This section searches 13 crystals of the CsCl type for a crystal with an elastic constant C12 of 36 GPa, allowing a deviation of 5 GPa. Calculations with PET-OMat-S in UPET 0.3.1 are carried out for one candidate after another.

From earlier calculations, the volume per atom is known for every candidate. The values are shown below.

| candidate | volume per atom (Å³) |
|---|---|
| VMn | 11.9 |
| LaIn | 31.1 |
| ErZn | 22.1 |
| ZnNi | 12.0 |
| YMg | 27.4 |
| AlPd | 14.6 |
| CoGe | 12.5 |
| LaAg | 28.2 |
| AlRh | 13.5 |
| LiHg | 18.5 |
| GaNi | 12.4 |
| InCu | 17.6 |
| CaHg | 27.5 |

For crystals of the CsCl type, earlier results show a general trend: where the volume per atom is larger, the elastic constant C12 is mostly lower. This trend guides the choice.

The first calculation is made for GaNi and yields 136 GPa. The result lies above the target, so the search turns to YMg, whose volume per atom of 27.4 Å³ is larger. Its calculated value is 34 GPa. This is close enough to the target of 36 GPa, and the search among the crystals ends here.